At what strain along [100] under uniaxial stress does the minimum direct gap of TiSn3O8 (Immm) come to 1.881 eV, give or take 0.010 eV? This search answers the question with PBE calculations run in the unnamed code. Runs are available at -4.5, -3, -1.5 and 0 % and at no other settings.

We begin at 0 % and obtain 1.723 eV. With the starting setting at the edge of what is available and its result below the target, the search can only proceed in one direction. It moves to -1.5 %, where the calculation returns 1.796 eV.

Fitting a straight line through the last two runs, we expect the target near -3.2 %. The closest setting available is -3 %, and there the result is 1.875 eV. The result is close enough to the target of 1.881 eV, and no further runs are needed.